A Young's modulus of 89.99 GPa, within 2.00 GPa, is sought among 14 crystals that contain arsenic, calculating the candidates one by one with r2SCAN in the unnamed plane-wave code. The following table gives, for each candidate, the formation energy obtained in earlier calculations.

```
candidate    structure  formation energy (eV/atom)
Ga2In5As7          R3m                     −0.3833
In2BAsP2            Cm                     −0.1347
AlInSbAs          P3m1                     −0.3467
InAs       zinc blende                     −0.3947
Ga6SbAsP4         C222                     −0.4256
GaIn6As7            R3                     −0.3962
Al6SbAsP4         C222                     −0.6101
GaIn2AsP2           Cm                     −0.4020
In6SbAsP4         C222                     −0.3300
In3AsN2          I-4m2                     −0.0180
In4BiAs3         P-43m                     −0.2779
AlIn2AsP2           Cm                     −0.4817
PtAs         NiAs type                     −0.2676
In4Bi3As         P-43m                     −0.1299
```

The choice is guided by earlier results for crystals that contain arsenic, in which the Young's modulus is mostly lower where the formation energy is higher. First, Al6SbAsP4 is calculated, giving 116.56 GPa. Since the result is too high, Ga6SbAsP4 is taken next, with its higher formation energy of −0.4256 eV/atom. It gives 124.84 GPa. For Ga6SbAsP4, the result departs from the target despite the rule of thumb. The formation energy is evidently not the only factor, and the search proceeds. Since the result lies above the target, the next candidate should have a higher formation energy. The choice is In2BAsP2 (−0.1347 eV/atom), giving 113.14 GPa. Too high. Moving to a higher formation energy, the next candidate is In3AsN2 (−0.0180 eV/atom), which gives 88.67 GPa. This crystal matches the target, and the search ends here.